The task is to find the biaxial strain in the (0001) plane at which ScZnAlO4 (R3m) has a mean nearest-neighbour distance of 1.9500 Å, within 0.0008 Å. The runs use PW91 in SIESTA 5.4.2. Runs can be done only at -3, -2, -1 and 0 %.

Starting at -3 %, the result is 1.9342 Å. Next step: -1 %, chosen because the value is too low and stretching a crystal usually moves its atoms apart. This run gives 1.9452 Å.

Drawing a straight line through the last two results puts the target at about -0.1 %, so 0 % is run next and gives 1.9501 Å. The search therefore ends here, after three runs, with a result close enough to 1.9500 Å.